Target: a density of 12.23 g/cm³ ± 0.03 g/cm³ for RhRu3 (Cu3Au type). The setting varied is biaxial strain in the (110) plane, and each run is a PBEsol calculation in the unnamed code. The available settings are limited to 0, +1, +2 and +3 %.

Starting at 0 %, the value obtained is 12.59 g/cm³. The current value is too high, and stretching a crystal usually lowers its density. The search therefore continued with +1 %, which produced 12.41 g/cm³. From a linear estimate the target should lie at roughly +2.0 %. The run is made at +2 %, the closest available setting, and returns 12.23 g/cm³. The result at +2 %, 12.23 g/cm³, is within tolerance. In total, three runs were needed.